The runs below seek the biaxial strain in its plane at which NiCl2 (single layer) has a mean nearest-neighbour distance of 2.4050 Å, within 0.0020 Å. All of them were carried out with PBE in SIESTA. Calculations in this data set can be run only at -1.2, 0, +1.2 and +2.4 %, and no intermediate settings are available.

At 0 %, the starting point, the calculation yields 2.4154 Å. The value so far was too high, and since stretching a crystal usually moves its atoms apart, the search moved to -1.2 %, which gave 2.4049 Å. This meets the target of 2.4050 Å within the tolerance, and the search stopped after two runs in total. Between the runs, exactly 2.4050 Å would correspond to about -1.19 %, as estimated by interpolation.